Target longitudinal speed of sound across crystals that contain gallium

One at a time, 11 crystals that contain gallium are calculated with GFN1-xTB in tblite 0.8.0 until one reaches a longitudinal speed of sound of 5.906 km/s, within 0.060 km/s.

Each candidate's mean atomic mass is known in advance and listed below.

```
candidate    structure  mean atomic mass (u)
Al5GaAs3P3          Cm                    44
Al3Ga2As4P        Imm2                    55
AlGa5As6            Cm                    69
AlGa2As3         I-4m2                    65
Al2Ga5SbAs6        R3m                    70
AlGa2As2P        I-4m2                    58
Al2GaAsP2           Cm                    43
AlGa7Sb2As6         R3                    76
AlGaInAs3           Cm                    73
Ga5InP6             Cm                    54
Ga5SbAs2P2         R3m                    68
```

Earlier results for crystals that contain gallium show that a higher mean atomic mass mostly goes with a lower longitudinal speed of sound. This guides the choice. Candidate one is Al5GaAs3P3, at 5.797 km/s. Too low, so the search moves to a lower mean atomic mass and takes Al2GaAsP2 (43 u), which yields 5.895 km/s. The search ends here. This crystal meets the target of 5.906 km/s.